**Finding the pressure that gives AlAuTeSe (Pmm2) a chosen mean nearest-neighbour distance**

At which pressure does the mean nearest-neighbour distance of AlAuTeSe (Pmm2) reach 2.6470 Å, within 0.0020 Å? vdW-DF-C09 calculations in SIESTA answer this. The set of possible settings consists of 0, 2, 4, 6 and 8 GPa and nothing in between.

The search begins at 0 GPa, which gives 2.6825 Å. We know that pressure usually brings the atoms closer together. With the current value too high, this points to 4 GPa, which yields 2.6610 Å. Through the last two results, a straight line hits the target near 6.6 GPa. At 6 GPa, the nearest setting we can use, we get 2.6525 Å. A straight line through the last two runs reaches the target at about 7.3 GPa. The nearest available setting, 8 GPa, gives 2.6431 Å. We find no setting that satisfies the tolerance. The target 2.6470 Å falls between the results of the adjacent settings 6 GPa and 8 GPa. The nearer one is 8 GPa, at 2.6431 Å, and a straight line through both results crosses the target at about 7.2 GPa.